**Finding the strain along [001] under uniaxial stress that gives BP (zinc blende) the wanted band gap**

This search looks for the strain along [001] under uniaxial stress that gives BP (zinc blende) a band gap of 1.05 eV, within 0.01 eV. All runs use PBEsol in Quantum ESPRESSO 7.5. The available settings are 0, +0.8, +1.6 and +2.4 %, and no others can be run.

The first result, at 0 %, is 1.12 eV. With the first run at one end of the range and its value too high, the remaining choices all lie on one side. Running +1.6 % gives 0.99 eV. The last two runs, joined by a straight line, point to about +0.86 %. So we take +0.8 %, the closest available setting, which gives 1.05 eV. With that, the result is inside the tolerance and no further runs are needed.

Here are all the runs described above, in the order we did them:

```
strain (%)  band gap (eV)
0                    1.12
1.6                  0.99
0.8                  1.05
```